This part of the report searches 11 crystals of three elements for one with a band gap of 3.760 eV, within 0.200 eV, and the band gap of each candidate is calculated in turn with HSE06 in VASP. All calculations were done on structures that had previously been relaxed with PBEsol. Each candidate is listed below together with its mean atomic mass, which was known in advance.

```json
[
  {"candidate": "ScAlO3 (R-3)", "mean atomic mass (u)": 24},
  {"candidate": "YScN2 (P2/m)", "mean atomic mass (u)": 40},
  {"candidate": "NaLaS2 (I4_1/amd)", "mean atomic mass (u)": 57},
  {"candidate": "MgWO4 (I4_1/amd)", "mean atomic mass (u)": 45},
  {"candidate": "Li4SeS (P4/mmm)", "mean atomic mass (u)": 23},
  {"candidate": "Zn3CdSe4 (P3m1)", "mean atomic mass (u)": 78},
  {"candidate": "MgCd3O4 (P3m1)", "mean atomic mass (u)": 53},
  {"candidate": "Pb7Se3S4 (R3m)", "mean atomic mass (u)": 130},
  {"candidate": "Cs2MnF4 (I4/mmm)", "mean atomic mass (u)": 57},
  {"candidate": "YTaO4 (Cmmm)", "mean atomic mass (u)": 56},
  {"candidate": "TaWO4 (P-42_1m)", "mean atomic mass (u)": 71}
]
```

Previous results for crystals of three elements reveal a tendency for a higher mean atomic mass to accompany a smaller band gap, and the candidates were chosen with this in mind.

The first calculation was done for YScN2, and the result is 0.921 eV. The value is below the target, so the search moves to a candidate with a lower mean atomic mass. This is Li4SeS, whose mean atomic mass is 23 u, and it gives 3.873 eV. As this falls within the allowed deviation from 3.760 eV, this crystal is the one that was sought, and the search stopped here.